## Screening crystals that contain antimony for a given Young's modulus

The task is to find a Young's modulus of 42 GPa, within 4 GPa, among 15 crystals that contain antimony. Candidates are calculated one at a time using PET-OMat-S in UPET 0.3.1. Earlier calculations give the mean nearest-neighbour distance of each candidate:

```
candidate	structure	mean nearest-neighbour distance (Å)
GaIn4Sb3As2	Cm	2.675
InAuSb2	P3m1	2.748
Cd3Sb2	Pn-3m	2.970
Al4SbAs3	P-43m	2.523
AlGaSbAs	P3m1	2.557
AlIn4Sb2As3	Cm	2.648
AlGaIn4Sb6	Pm	2.773
Cr2BiSb	P-6m2	2.778
Al3SbAsP	C222_1	2.471
AlIn4SbAs5P	Cm	2.597
Fe3NiSbAs7	Pm	2.367
CdSb2	Pna2_1	2.852
InB2Sb2As	Imm2	2.262
BiSbTe2Se	Cm	2.979
GaInBiSb	R3m	2.805
```

For crystals that contain antimony, earlier results link a larger mean nearest-neighbour distance to a lower Young's modulus in most cases. Candidates are picked with this in mind. The first candidate is Cd3Sb2, and its Young's modulus comes out as 7 GPa. The result falls short of the target. We move to a smaller mean nearest-neighbour distance and take GaInBiSb (2.805 Å), which yields 42 GPa. The result is close enough to 42 GPa, and this crystal completes the search.